This search targets an effective electron mass of 0.5 mₑ, within 0.1 mₑ, among 8 crystals that contain aluminium. Each candidate is calculated separately with PW91 in Quantum ESPRESSO 7.5. These calculations start from structures relaxed with PBE.

Previous calculations provide the following values of band gap for the candidates:

```
candidate     structure  band gap (eV)
Al2B3PN4           Imm2           1.02
LaScAl2O6         P-3m1           3.54
Al4BiSb3          P-4m2           0.71
AlAgSeS              Cc           1.42
Al2SbAs             R3m           0.37
Al4SbAsP2          Pmm2           0.62
Lu2AlGaIn2N6         Pm           1.35
Al2In2SbAsP2       Pmm2           0.49
```

For crystals that contain aluminium, a larger effective electron mass has mostly been found together with a larger band gap, and the selection relies on this.

First, Al2SbAs is calculated, yielding 0.1 mₑ. The value is too low. Next comes LaScAl2O6, with a larger band gap of 3.54 eV, giving 0.4 mₑ. This is the crystal sought, and the search ends after two runs.